At what strain along a shortest lattice vector under uniaxial stress does the band gap of WMoS4 (single layer) reach 2.200 eV, within 0.008 eV? Calculations with HSE06 in VASP 6.6.1 answer the question. A separate method, PBE, was used to relax the structures first. Runs were possible at a fixed set of values, namely -1.5, -0.75, 0, +0.75 and +1.5 %.

A first run at 0 % returns 2.233 eV. The result lies above the target. A second run, at -1.5 %, is needed to find the direction. It yields 2.301 eV. A linear estimate from the last two runs puts the target near +0.73 %. We run at +0.75 %, the nearest setting. The result is 2.195 eV. That counts as a match for 2.200 eV. The search stops after three runs.